Crystals of space group Cmmm screened for a target band gap

Using Quantum ESPRESSO 7.5 with BLYP, the band gap was computed candidate by candidate to find which of 8 crystals of space group Cmmm comes to 2.4 eV within 0.1 eV. Earlier calculations provide the volume per atom of each candidate, as given in the table below.

```
candidate  volume per atom (Å³)
Ta3NbC4                  11.609
Ta3AlC4                  11.225
HfSiO4                   10.687
TiGeO4                   10.556
SnSiO4                   10.495
SiGeO4                    9.132
ZrSiO4                   10.815
TiTa3C4                  11.339
```

In earlier results for crystals of space group Cmmm, a larger volume per atom usually came with a smaller band gap. Candidates were selected with this in mind.

Calculation starts with SnSiO4, which gives 1.6 eV. Below target. Next is SiGeO4, chosen for its smaller volume per atom (9.132 Å³), with the result 2.4 eV. The search thus ends with this crystal, which meets the target within the tolerance.